### Ionisation energy of films with (11-20) faces: locating a target value

Search among 13 films with (11-20) faces for an ionisation energy of 5.538 eV, within 0.200 eV. Each candidate is calculated separately with PBE+D3(BJ), using Quantum ESPRESSO 7.5. The crystal structures had been relaxed with PBE beforehand.

From earlier calculations, the band gap of every candidate is known. The values are:

```json
[
  {"candidate": "Si3PbC4(11-20)", "crystal structure": "P3m1", "film": "8.1 Å", "band gap (eV)": 0.265},
  {"candidate": "Na3BrCl2(11-20)", "crystal structure": "P-6m2", "film": "4.0 Å", "band gap (eV)": 4.783},
  {"candidate": "GaInAsN(11-20)", "crystal structure": "–", "film": "8 Å, As at the surface", "band gap (eV)": 0.521},
  {"candidate": "AlGaPN(11-20)", "crystal structure": "P3m1", "film": "7.0 Å", "band gap (eV)": 1.463},
  {"candidate": "CdTe(11-20)", "crystal structure": "wurtzite", "film": "9.3 Å", "band gap (eV)": 1.567},
  {"candidate": "LaLuO3(11-20)", "crystal structure": "P3m1", "film": "7.5 Å", "band gap (eV)": 2.822},
  {"candidate": "Al2O3(11-20)", "crystal structure": "R-3", "film": "9.7 Å", "band gap (eV)": 3.703},
  {"candidate": "CsRbO(11-20)", "crystal structure": "–", "film": "8 Å, Rb at the surface", "band gap (eV)": 0.372},
  {"candidate": "Cs2O(11-20)", "crystal structure": "–", "film": "8 Å, Cs at the surface", "band gap (eV)": 0.591},
  {"candidate": "ZnSnN2(11-20)", "crystal structure": "R3m", "film": "6.8 Å", "band gap (eV)": 0.271},
  {"candidate": "In2AsP(11-20)", "crystal structure": "R3m", "film": "8.6 Å", "band gap (eV)": 0.984},
  {"candidate": "MgZn4S5(11-20)", "crystal structure": "–", "film": "8 Å, S at the surface", "band gap (eV)": 2.650},
  {"candidate": "Al3As2P(11-20)", "crystal structure": "P3m1", "film": "8.0 Å", "band gap (eV)": 1.222}
]
```

Earlier results for films with (11-20) faces show that those with a larger band gap mostly have a higher ionisation energy. This guides the choice of the next candidate.

The first candidate is MgZn4S5(11-20). Its ionisation energy comes out at 6.182 eV.

Since the value exceeds the target, we move to a smaller band gap and take CdTe(11-20), whose band gap is 1.567 eV. The result is 5.420 eV.

This is the crystal that was looked for. The search took two runs.